This section searches 10 crystals of space group P-3m1 that contain sulfur for one whose minimum direct gap is 0.446 eV, within 0.070 eV. Each candidate is calculated separately with LDA (VWN) in FLEUR MaX-R8.1. Structural relaxation preceded these calculations and was performed with r2SCAN+D3(BJ).

The candidates and their known mean atomic mass are listed below.

```
candidate  mean atomic mass (u)
Mo2SeS3                      61
Al2SeS                       41
ZrTiS4                       45
Ga2SeS                       63
ZrSn2S6                      58
BeS                          21
In2SeS                       85
MoSeS                        69
Sn2Se3S                      84
ZrHf2S6                      71
```

For crystals of space group P-3m1 that contain sulfur, a higher mean atomic mass has in earlier results usually been accompanied by a smaller minimum direct gap. The next candidate was selected accordingly.

For the first candidate, BeS, the minimum direct gap comes out as 4.534 eV. To lower the result, a candidate with a higher mean atomic mass is selected: In2SeS (85 u), giving 0.400 eV. As the result lies within the tolerance, the search ended with this crystal.